Here the question is at what strain along [100] under uniaxial stress the volume per atom of SiGeO4 (Cmmm) comes to 8.810 Å³ within 0.006 Å³, and it is answered by rigid-ion Morse calculations run in LAMMPS. Only the settings -1.5, -0.75, 0, +0.75 and +1.5 % were accessible in the calculations.

At 0 %, the initial value is 8.868 Å³. It is known that stretching a crystal usually gives it more volume. With the current value too high, -0.75 % is chosen next and yields 8.836 Å³.

The linear estimate based on the last two runs is about -1.36 %. Running at the nearest available setting, -1.5 %, yields 8.806 Å³. That is close enough to 8.810 Å³, and the search concludes after three runs.